MACE-MPA-0 calculations in MACE 0.3.16, one candidate at a time, are used to find which of 9 crystals that contain tin has a maximum zone-centre phonon frequency without LO shift of 216 cm⁻¹ to within 20 cm⁻¹. From earlier calculations, the bulk modulus of each candidate is known:

| candidate | structure | bulk modulus (GPa) |
|---|---|---|
| Ba3Zr2SnO9 | P4/mmm | 142 |
| TiSiSn2O8 | P-1 | 199 |
| SrInSn | Pnma | 33 |
| InNiSn | I4/mmm | 69 |
| Cu5AgSn2 | Pmm2 | 94 |
| CoNiSn2 | Pnnm | 115 |
| CuSnO3 | Pca2_1 | 131 |
| SnO2 | P4_2/mnm | 174 |
| AgAu3Sn4 | Pmma | 66 |

In earlier results for crystals that contain tin, bulk modulus and maximum zone-centre phonon frequency without LO shift mostly rise together: a higher bulk modulus goes with a higher maximum zone-centre phonon frequency without LO shift. The next candidate is chosen on that basis. Run 1, Cu5AgSn2: 187 cm⁻¹. Below target. Next is CoNiSn2, with a higher bulk modulus of 115 GPa: 225 cm⁻¹. This crystal meets the target within the tolerance. The search stops here.